Among 14 crystals of three elements, one with a volume per atom of 12.2 Å³ (tolerance 0.9 Å³) is sought. Candidates are calculated one by one using PBE in the unnamed code. The known mean atomic mass of each candidate is listed below.

| candidate | structure | mean atomic mass (u) |
|---|---|---|
| GeSnSe2 | R-3m | 87.3 |
| KMn2As2 | I4/mmm | 59.8 |
| Zn5CdSe6 | P3m1 | 76.1 |
| TaNbN | P4/nmm | 96.0 |
| Ga5In3Sb8 | Pm | 104.2 |
| FeCoNi2 | P4/mmm | 58.0 |
| Y4Sb2Te3 | P-43m | 109.1 |
| Hf5Ti5Nb2 | Pc | 109.8 |
| YScSi | I4/mmm | 54.0 |
| Fe3Co3P4 | Pmm2 | 46.8 |
| Ag8S3O | F-43m | 81.3 |
| Ga2MoO6 | P4_2/mnm | 36.8 |
| CuPdGe4 | R-3m | 76.7 |
| TaVO5 | Pm | 44.6 |

Earlier results for crystals of three elements show that those with a higher mean atomic mass mostly have a larger volume per atom. This guides the choice of candidates.

The first candidate is KMn2As2. Its volume per atom comes out as 20.8 Å³.

Too high. Moving to a lower mean atomic mass, Ga2MoO6 (36.8 u) is calculated and yields 10.7 Å³.

Linear estimate from the last two points: mean atomic mass about 40.2 u. The closest remaining candidate is TaVO5, at 44.6 u, which yields 12.9 Å³.

TaVO5 gives 12.9 Å³, which is within tolerance. The search is complete after three runs.